I was looking for one among 13 cadmium-doped crystals with a substitution energy of 0.89 eV, to within 0.10 eV. Each candidate was calculated in turn in CP2K 2026.2 using LDA.

I started from the change in volume per atom values that earlier calculations had produced for the candidates:

| candidate | crystal structure | defect | change in volume (%) |
|---|---|---|---|
| GaInSb2 | P3m1 | Cd-doped, cell of 36 atoms | -0.42 |
| GaTe | P6_3/mmc | Cd-doped, cell of 32 atoms | 0.14 |
| LaMgNi4 | F-43m | Cd-doped, cell of 24 atoms | 0.41 |
| AlSb | Pa-3 | Cd-doped, cell of 32 atoms | 0.44 |
| ZnInAsSe | R3m | Cd-doped, cell of 28 atoms | 1.43 |
| AlAgTe2 | I-42d | Cd-doped, cell of 32 atoms | 0.94 |
| AlGa2SbAs2 | P3m1 | Cd-doped, cell of 24 atoms | 0.92 |
| ZnIn2Se4 | I-4 | Cd-doped, cell of 35 atoms | -0.64 |
| GeSb2Te3S | R3m | Cd-doped, cell of 28 atoms | -1.07 |
| MgZnO2 | Cm | Cd-doped, cell of 24 atoms | 2.59 |
| AlF3 | R-3c | Cd-doped, cell of 32 atoms | 1.96 |
| GaInSbP | P3m1 | Cd-doped, cell of 36 atoms | -0.87 |
| BiSb5Te6Se3 | Cm | Cd-doped, cell of 30 atoms | -1.07 |

In earlier results for cadmium-doped crystals, the substitution energy was mostly higher when the change in volume per atom was larger, which I used to pick the next candidate.

The search began with Cd-doped GaTe, for which I got 0.68 eV.

Since the value was too low, I went for Cd-doped LaMgNi4, with a larger change in volume per atom of 0.41 %. It came out at 0.07 eV.

The step to Cd-doped LaMgNi4 led away from the target, against expectation, so the change in volume per atom did not tell the whole story. The search continued. Since the value was too low, I went for Cd-doped AlGa2SbAs2, with a larger change in volume per atom of 0.92 %. It came out at 0.91 eV.

The result was within the tolerance, so the search among the crystals ended here after three runs.